At what pressure does the volume per atom of Se (P3_121) come to 21.83 Å³, within 0.40 Å³? The runs below, done with r2SCAN in the unnamed plane-wave code, answer this. I should say that runs are possible at 0, 0.3, 0.7, 1.5, 3, 5, 7.5 and 10 GPa and at nothing in between.

At 0 GPa, the first calculation gave 29.25 Å³. Up to now the value is too high. It is known that pressure lowers the volume per atom. Following that, the search moves on to 1.5 GPa, where the result is 26.21 Å³. A straight line through the last two runs reaches the target at about 3.66 GPa. The nearest setting available is 3 GPa, which gave 24.58 Å³. The linear estimate from the two latest runs is about 5.53 GPa. At 5 GPa, the nearest setting available, the result was 23.18 Å³. Drawing a straight line through the last two results puts the target at roughly 6.93 GPa. The closest setting I could use was 7.5 GPa, and it gave 21.98 Å³. That meets the target within the tolerance, so there was no need to go further. In all, the search used five runs.